The aim is to find the share of Bi replaced by Sb at which NaBiSe2 (Fd-3m) has a mean nearest-neighbour distance of 2.9555 Å, to within 0.0020 Å. Calculations use MACE-MPA-0 in MACE. The available settings are 0, 25, 50, 75 and 100 %. No other settings can be run.

At 100 %, the first run gives 2.9507 Å. The first run was at an end of the available range, and the result came out too low. This leaves settings on one side only. The next choice is 75 %, which gives 2.9563 Å.

That is close enough to 2.9555 Å. No further runs are needed. By interpolation, a value of exactly 2.9555 Å corresponds to about 78.6 %.